The task here is to pick out, from 10 point defects in crystals that contain platinum, one with a substitution energy of 1.6 eV to within 0.1 eV. The substitution energy is calculated one crystal after another, using SevenNet-0 in SevenNet 0.13.0.

For each candidate, the change in volume per atom from earlier calculations is as follows.

```
candidate	crystal structure	defect	change in volume (%)
PtO	P4_2/mmc	Cu-doped, cell of 32 atoms	-1.1
Al4Ni3Pt	P4/mmm	Ga-doped, cell of 32 atoms	3.5
NiPtSiGe	Pm	Zn-doped, cell of 32 atoms	0.3
Hf2NiPtGe2	P-4m2	Cu-doped, cell of 24 atoms	0.5
BaPtSi3	I4mm	Ir-doped, cell of 25 atoms	-0.2
PtS	P4_2/mmc	P-doped, −0.75% biaxial strain in the (001) plane, cell of 32 atoms	0.2
AlPt	P2_13	Sn-doped, cell of 32 atoms	2.1
Pt5Rh	P4/mmm	Pd-doped, cell of 54 atoms	0.0
PtIrSi2	P2_1/m	As-doped, cell of 32 atoms	1.0
VPt3	I4/mmm	Ni-doped, cell of 32 atoms	-1.1
```

Among point defects in crystals that contain platinum, a larger change in volume per atom has mostly gone with a higher substitution energy in earlier results, so the search uses that as a guide.

Cu-doped PtO goes first and comes out at -1.2 eV.

Too low. Going to a larger change in volume per atom, I picked Sn-doped AlPt (2.1 %), which gives 2.9 eV.

A linear estimate from the two most recent results suggests a change in volume per atom of approximately 1.1 %. The nearest remaining candidate is As-doped PtIrSi2, with 1.0 %, which yields 1.0 eV.

Nothing found after three runs. The goal was 1.6 eV, and the results point to a change in volume per atom somewhere between 1.0 % and 2.1 %. No candidate left to try sits in that range. The nearest value came from As-doped PtIrSi2, with 1.0 eV.